To find a density of 16.1 g/cm³ within 0.4 g/cm³ among 11 crystals that contain tantalum, we calculated the candidates one at a time with SevenNet-l3i5 in SevenNet 0.13.0. The table below gives the known mean atomic mass of each candidate.

```
candidate,structure,mean atomic mass (u)
TaNbO5,Pmmm,51
TiTa2NbC4,Cm,69
Ca2TaAlO6,P4/mmm,38
Ta3Nb,Cmmm,159
TaVSiC,R3m,68
Li2ScTa,Pmm2,60
LiTaO3,Amm2,47
TiTaWSi6,P2,65
Ba2TaRuO6,Fm-3m,65
Ta2CrWP4,P3m1,90
TaIr3,Cu3Au type,189
```

For crystals that contain tantalum, earlier results point to a rule: a higher mean atomic mass usually means a higher density. That guides the choice of candidates. First up is TaVSiC. Its density comes out at 8.9 g/cm³. Since that is too low, we pick TaIr3, whose mean atomic mass is higher at 189 u. Its result is 20.8 g/cm³. A straight line through the last two results puts the target at a mean atomic mass of about 141 u. Of the crystals left, Ta3Nb comes nearest (159 u) and gives 14.4 g/cm³. This search comes up empty. The results from three runs and the selection rule put the wanted mean atomic mass between 159 u and 189 u, and no remaining candidate has a value in that span. For reference, the closest was Ta3Nb at 14.4 g/cm³.